There are 11 candidates, all crystals that contain tungsten. The goal is a minimum direct gap of 1.53 eV, with a tolerance of 0.03 eV. Calculations use PBE in CP2K 2026.2, one crystal at a time. These calculations start from structures relaxed with PBE+D3(BJ).

The mean atomic mass of all candidates is already at hand:

```
candidate  structure  mean atomic mass (u)
WMoS4          P-6m2                  68.0
W2MoTeS5          Cm                  83.5
WMoTe4         P-6m2                 131.7
W2Se3S         P-6m2                 106.1
W4TeSe7         P3m1                 118.0
W3MoS8         P-6m2                  75.3
W2TeS3          Imm2                  98.6
WMoSe4         P-6m2                  99.3
WSeS            Imm2                  98.3
WMoO4             Cm                  57.3
WMoTeS3         P3m1                  83.9
```

The choice is guided by earlier results for crystals that contain tungsten. There, a higher mean atomic mass usually means a smaller minimum direct gap.

W2MoTeS5 is calculated first. It gives 1.48 eV. The result falls short of the target. So the search moves to a lower mean atomic mass, picking W3MoS8 (75.3 u). The result is 1.52 eV. This is the crystal that was looked for. The search took two runs.